This search determined the biaxial strain in the (0001) plane at which the effective electron mass of YBe2N2Cl (P-6m2) equalled 1.086 mₑ within 0.006 mₑ, using GLLB-SC in GPAW 26.7.0. The crystal structures had been relaxed beforehand with PBE. Calculations could be carried out only at -1.6, -0.8, 0, +0.8 and +1.6 %.

At 0 %, the starting point, the result was 1.148 mₑ. With the result too high and no direction yet known, the next run was placed at -1.6 %. It gave 1.088 mₑ. This was within the tolerance, and the search ended.